Runs with PBEsol in VASP 6.6.1 are used to find the share of N replaced by C at which TiNbN2 (P4/mmm) reaches a lattice parameter a of 3.0503 Å. A deviation of up to 0.0020 Å is accepted. Calculations are available only at 0, 25, 50, 75 and 100 %.

The first run is at 0 %. It gives 3.0444 Å. A value that is too low came from the first run. That run used a setting at the end of the range. The remaining candidates all lie on one side. 25 % comes next. The result is 3.0506 Å. The result matches the target of 3.0503 Å within the tolerance. No further run is needed. Interpolation between the runs puts exactly 3.0503 Å at about 23.8 %.